Among 12 crystals that contain tin, the search is for a crystal with a band gap of 0.8 eV, allowing 0.1 eV. Each candidate's band gap is computed in turn with r2SCAN+rVV10 in the unnamed plane-wave code.

The following table gives the volume per atom for every candidate, taken from earlier calculations.

| candidate | structure | volume per atom (Å³) |
|---|---|---|
| ZnSn3O4 | P4mm | 17.034 |
| Si3GeSn4O16 | Immm | 9.991 |
| Sr2ZrSnO6 | P4mm | 13.728 |
| Ir3SnO8 | Immm | 10.930 |
| Y2CoSn8 | P4/mmm | 23.759 |
| NiPdSn | I4/mmm | 15.816 |
| ZrSnN2Cl2 | Pmm2 | 19.445 |
| SnBiBr | P3m1 | 29.914 |
| Zn4SiGeSn2O12 | R3 | 10.001 |
| HfSnO4 | Cmmm | 12.272 |
| SiSnC2 | P-6m2 | 17.075 |
| PtSnS4 | Imma | 21.781 |

For crystals that contain tin, earlier work suggests a general tendency: where the volume per atom is larger, the band gap is mostly smaller. The search makes use of this.

Beginning with ZrSnN2Cl2, the band gap is found to be 1.9 eV.

The last result lies above the target, which points to a crystal with a larger volume per atom. Y2CoSn8, at 23.759 Å³, produces 0.0 eV.

The target should lie near a volume per atom of 21.943 Å³, by a straight line through the last two results. PtSnS4 has 21.781 Å³, the nearest value left. The calculation gives 0.9 eV.

This is the crystal the search was meant to find, and it took three runs to reach it.